The task is to find the biaxial strain in the (001) plane at which Ta5NbSb2 (P-4m2) has a mean nearest-neighbour distance of 2.713 Å, within 0.002 Å. The calculations are carried out with r2SCAN in VASP. The runs are restricted to -2, -1, 0, +1 and +2 %, and no other settings can be used.

At -1 %, the first calculation gives 2.698 Å. Our value is too low. It is known that stretching a crystal usually moves its atoms apart, so the search continues with +1 %. This gives 2.718 Å. The results at -1 % and +1 % bracket the target. A run at 0 %, in between, gives 2.713 Å. The target of 2.713 Å is met within the tolerance, and the search ends here.

The table below lists every run described above, in the order in which they were carried out.

| strain (%) | mean nearest-neighbour distance (Å) |
|---|---|
| -1 | 2.698 |
| 1 | 2.718 |
| 0 | 2.713 |